Which of these 13 crystals that contain bromine has a longitudinal speed of sound of 2.2 km/s, to within 0.1 km/s? We find out by calculating candidates one after another with PBEsol in Quantum ESPRESSO. Earlier calculations give the following mean nearest-neighbour distance for each candidate.

| candidate | mean nearest-neighbour distance (Å) |
|---|---|
| AgBr (rock salt) | 2.84 |
| CsRbBr2 (P4/mmm) | 3.52 |
| Cu4BrCl3 (P-43m) | 2.31 |
| AgBr (zinc blende) | 2.66 |
| ScV2BrN2 (P-6m2) | 2.09 |
| KBa2BrO6 (Fm-3m) | 2.10 |
| K4HBr3 (Pm-3m) | 3.21 |
| KBrO3 (R3m) | 1.92 |
| CaMgAsBr (Pmm2) | 2.67 |
| Cu2HgBr4 (I-42m) | 2.45 |
| Sr2CaAsBr3 (P4/mmm) | 3.01 |
| K2IBr (P4/mmm) | 3.39 |
| SrBr2 (fluorite) | 3.16 |

Earlier results for crystals that contain bromine show that a larger mean nearest-neighbour distance mostly goes with a lower longitudinal speed of sound. We use that to guide the choice.

For the first candidate, KBrO3, the longitudinal speed of sound is 3.4 km/s.

Too high. Next is Cu2HgBr4, whose mean nearest-neighbour distance is larger at 2.45 Å, and it gives 2.2 km/s.

The search is done, since this crystal is the match. Total: two runs.